Finding the biaxial strain in the (001) plane that gives InBP2 (P-4m2) a target maximum zone-centre phonon frequency without LO shift

At what biaxial strain in the (001) plane does InBP2 (P-4m2) reach a maximum zone-centre phonon frequency without LO shift of 609.1 cm⁻¹, to within 1.0 cm⁻¹? To find out, we run PBE calculations in Quantum ESPRESSO at several settings. Calculations are possible at 0, +1, +2 and +3 %, and at no other settings.

The first run, at 0 %, gives 629.1 cm⁻¹. With the first run at the end of the range already too high, every remaining candidate lies on one side. The workflow picks +2 % and obtains 615.8 cm⁻¹. The last two results, joined by a straight line, point to about +3.0 %. Running at the nearest available setting, +3 %, gives 609.5 cm⁻¹. This meets the target within the tolerance. The search took three runs in total.